Which of 14 crystals of three elements has an effective hole mass of 0.78 mₑ, within 0.08 mₑ? We calculate the effective hole mass for one candidate at a time, with r2SCAN+D3(BJ) in GPAW. Before these calculations we relax all structures with PBE+D3(BJ). For each candidate, earlier calculations provide the minimum direct gap. We list these values below.

\begin{tabular}{lr}
\hline
candidate & minimum direct gap (eV) \\
\hline
Ga2TeSe (P-6m2) & 0.6 \\
GaIn3Se4 (Pm) & 0.7 \\
In2SeS (P-3m1) & 1.0 \\
HgPbSe2 (R3m) & 0.8 \\
CdSn3O4 (P4mm) & 1.4 \\
CuAgCl2 (P-4m2) & 1.2 \\
AuSbO2 (P4mm) & 0.9 \\
BiBrO (P4/nmm) & 2.7 \\
HgPbS2 (R3m) & 1.4 \\
CdHgBr4 (P-4m2) & 2.2 \\
Cs3HI2 (P4/mmm) & 3.4 \\
BiIO (P4/nmm) & 2.2 \\
Sn2Se3S (P-3m1) & 1.2 \\
Na3HI2 (P4/mmm) & 4.5 \\
\hline
\end{tabular}

For crystals of three elements, earlier results link the two properties: when the minimum direct gap is larger, the effective hole mass is mostly larger. We choose candidates with this in mind. First we calculate Cs3HI2. We get 2.32 mₑ. The result lies above the target. The next candidate needs a smaller minimum direct gap. We take Sn2Se3S (1.2 eV) and get 0.67 mₑ. The value falls short. We choose HgPbS2, whose minimum direct gap of 1.4 eV is larger. The calculation yields 0.48 mₑ. Here the guide does not hold. HgPbS2 moves away from the target, so the minimum direct gap is not the whole story. We go on. We need a higher value, so we move to a larger minimum direct gap. CdHgBr4 has 2.2 eV and gives 0.81 mₑ. This crystal fits the target of 0.78 mₑ. We end the search here.